We look for the biaxial strain in the (100) plane that brings the strain normal to the plane of NiPt2IrSi4 (Pm) to −0.997 % (tolerance 0.300 %), calculating with PBEsol in VASP 6.6.1. The choice is limited to -3, -1.5, +1.5 and +3 %. Settings in between can't be run.

We start at −1.5 % and get 1.440 %. So far the result is too high. We know that a crystal that is stretched in a plane usually gets thinner across it. That points to +3 %, which gives −2.125 %.

The linear estimate from the last two runs is about +1.6 %. The closest available setting is +1.5 %, and it gives −1.048 %. Close enough to the target of −0.997 %. The search ends after three runs.